In this example we search for a value of the strain along [111] under uniaxial stress. At that value, the volume per atom of Mg2PdPt (Heusler) should be 15.96 Å³, give or take 0.01 Å³. We use PBE in VASP 6.6.1 for every run. Keep in mind that only a few settings are available. They are -1, -0.5, 0, +0.5 and +1 %.

We begin at 0 %. The first run gives 16.00 Å³.

The current value is too high. Here the physics helps, since stretching a crystal usually gives it more volume. The next setting is therefore -1 %. It gives 15.92 Å³.

From the last two runs, a linear estimate gives about -0.50 %. The nearest available setting is -0.5 %. It yields 15.96 Å³.

This value lies within the tolerance. The search ends after three runs.